Target: a longitudinal speed of sound of 5.86 km/s within 0.20 km/s, among 11 crystals that contain nitrogen. Each candidate was calculated individually with HSE06 using the unnamed code. For each candidate, the volume per atom is available from earlier calculations and is given in the following table.

```
candidate        volume per atom (Å³)
ScAl3N4 (P-43m)                11.350
TaMo2N3 (R32)                  10.143
Ti3N (P6_322)                  13.563
Zn3GaN4 (P-43m)                11.791
TaV2N3 (R32)                    9.171
La2TaN3O (Immm)                14.723
VN (WC type)                    8.276
TaN (WC type)                  10.671
WMoN2 (P3m1)                   11.541
Ta3WN4 (P-6m2)                 10.498
Y3ZnN (Pm-3m)                  21.752
```

Earlier results for crystals that contain nitrogen show that those with a larger volume per atom mostly have a lower longitudinal speed of sound. This trend guided the choice of candidates.

The search starts with VN, which gives 10.99 km/s. Too high. Moving to a larger volume per atom, the next candidate is Y3ZnN (21.752 Å³), which yields 5.74 km/s. This crystal meets the criterion, and the search stops here.